The question was at which biaxial strain in the (001) plane the volume per atom of FeRu2Sn (Heusler) would reach 14.801 Å³, within 0.020 Å³, and we answered it with SevenNet-l3i5 calculations in SevenNet 0.13.0. Only the settings -2.4, -1.2, 0, +1.2 and +2.4 % are admissible for the calculations.

The first run, at 0 %, gave 14.757 Å³. At this point the value was too low. We knew that stretching a crystal usually gives it more volume, so we moved to +2.4 %, which gave 14.932 Å³. Between 0 % and +2.4 % the result crossed the target, so +1.2 % came next. That run gave 14.832 Å³. We had bracketed 14.801 Å³ between the neighbouring settings 0 % and +1.2 %, but both results missed it by more than the tolerance. +1.2 % was the closer, with 14.832 Å³. If we drew a straight line between the two, it met the target at around +0.7 %.